We look for a Debye temperature of 401.7 K, to within 5.0 K, among 10 crystals that contain aluminium, calculating the candidates one by one with SevenNet-0 in SevenNet. Earlier calculations provide the mean nearest-neighbour distance of every candidate. We collect them in the following table.

```
candidate          mean nearest-neighbour distance (Å)
Al5CuAg (P-6m2)                                 2.7075
Al3GaSbAs2P (Pm)                                2.4562
La2ScAlO6 (R-3)                                 2.0462
TiTa2Al9 (C2/m)                                 2.7035
Al4SbAs2P (P3m1)                                2.4646
Al5GaAs3P3 (P31m)                               2.4051
Na2LiAlF6 (Fm-3m)                               2.0189
AlCuO2 (P3m1)                                   1.8367
Al2In3As2P3 (Cm)                                2.4767
Al2In3As5 (Cm)                                  2.5562
```

Previous results for crystals that contain aluminium point to a simple trend, in which those with a larger mean nearest-neighbour distance mostly have a lower Debye temperature. The choice of candidates follows this trend. We start with Al5GaAs3P3, which gives 380.9 K. Too low, so we move to a smaller mean nearest-neighbour distance and try La2ScAlO6 (2.0462 Å). Its result is 401.3 K. Its value matches the target of 401.7 K within the tolerance, so this is the crystal the search was meant to find.